We want to find the biaxial strain in the (100) plane at which the mean nearest-neighbour distance of Li2MnSiO4 (I-42m) reaches 1.797 Å, within 0.001 Å. To answer this, we run calculations with MACE-MPA-0 in MACE. Our runs are limited to the settings -1, -0.5, 0, +0.5 and +1 %.

We start at 0 % and obtain 1.795 Å.
So far the result is too low. We know that stretching a crystal usually moves its atoms apart. This points to +0.5 %, which yields 1.797 Å.
The result falls within the tolerance, so no further run is needed.